We have 10 crystals that contain scandium and want one whose effective hole mass is 0.618 mₑ, give or take 0.030 mₑ. The effective hole mass is calculated with WC in SIESTA 5.4.2, one candidate at a time. The crystal structures were relaxed beforehand with PBE.

We already have the minimum direct gap for all candidates from earlier work, as follows.

```
candidate          minimum direct gap (eV)
LaScAl2O6 (R32)                        3.8
ScAl2InO6 (R3)                         3.3
YSc2In2N5 (R3m)                        1.7
Sc5AlN6 (P31m)                         0.7
LuScGa2O6 (P-3m1)                      2.6
YSc3In2N6 (Cm)                         0.9
LuScAl2O6 (P-3m1)                      4.0
Sc4InN5 (C2/m)                         1.3
Cs2ScCuI6 (Fm-3m)                      1.8
ScGaIn2N4 (P3m1)                       0.8
```

For crystals that contain scandium, past results suggest that a larger effective hole mass usually comes with a larger minimum direct gap. We pick candidates with that in mind.

First up is Sc5AlN6, with an effective hole mass of 0.370 mₑ. That is too low, so we moved to a crystal with a larger minimum direct gap: Sc4InN5, at 1.3 eV. It gives 0.490 mₑ. From the last two points, a straight line suggests a minimum direct gap of about 1.9 eV. We picked Cs2ScCuI6, the closest remaining candidate at 1.8 eV, and got 0.641 mₑ. This is the one we were looking for, found after three runs.